I ran r2SCAN+D3(BJ) in VASP to find the number of layers at which CdH2O2 (P-3m1) reaches an electron affinity of 2.032 eV. The tolerance was 0.020 eV. At the moment the only settings I can compute are 1, 2, 3 and 4 layers.

Starting at 4 layers, I got 2.087 eV. Since the first run already used a setting at the end of the range, there was nowhere to go but back. Its value had been too high. I moved to 3 layers. That run gives 2.042 eV. This one is within the tolerance. The search is finished.